The aim was to find the shear strain between [110] and [001] at which Ag2SnPbSe4 (I-4) attained a mean nearest-neighbour distance of 2.6637 Å within 0.0004 Å. Calculations were performed with PET-OMat-S in UPET 0.3.1. Only the settings 0, +1.12, +2.25 and +3.38 % were available for the calculations.

At 0 %, the initial run resulted in 2.6686 Å.
An extreme setting was used first, and its result was too high. This left settings on one side only. Of these, +1.12 % was calculated next, with a result of 2.6634 Å.
The search concluded at +1.12 %, where the result of 2.6634 Å met the target, after two runs.
Exactly 2.6637 Å would be reached at about +1.06 %, as estimated by interpolation between the runs.